I looked among 14 crystals that contain oxygen for a band gap of 3.40 eV, within 0.10 eV. The band gap was calculated for one candidate after another, with r2SCAN+D3(BJ) in VASP 6.6.1. The crystal structures come from an earlier relaxation with PBEsol.

The table below gives the known mean atomic mass of every candidate.

| candidate | structure | mean atomic mass (u) |
|---|---|---|
| InHgH2O2 | C2 | 58.2 |
| AlInCu2O4 | C2/m | 41.6 |
| SrCaO2 | Pnma | 39.9 |
| InCuO2 | P6_3/mmc | 52.6 |
| KSbO3 | Fd-3m | 41.8 |
| In2CdSiO6 | P-6m2 | 46.6 |
| CdO | wurtzite | 64.2 |
| Li2CdSiO4 | Pmn2_1 | 27.3 |
| SiO2 | P3_221 | 20.0 |
| SiGeSnCO8 | Imm2 | 30.0 |
| GaInO3 | Cm | 46.5 |
| MgHgSi2S5O | P1 | 45.7 |
| Ga2O3 | R-3c | 37.5 |
| InAu3O2 | Pmma | 123.0 |

I relied on a trend seen in earlier results for crystals that contain oxygen: where the mean atomic mass is higher, the band gap mostly falls.

A first run for InAu3O2 gives 0.00 eV. Since the result is too low, the next candidate has a lower mean atomic mass. I chose InHgH2O2 (58.2 u), which gives 0.00 eV. The result lies below the target, so the next candidate was SiO2, with a lower mean atomic mass of 20.0 u. Its result is 6.46 eV. A straight line through the last two results puts the target at a mean atomic mass of about 38.1 u. Of the remaining candidates, Ga2O3 comes closest (37.5 u), and it gives 3.43 eV. I stopped at Ga2O3, which gives 3.43 eV and so meets the target.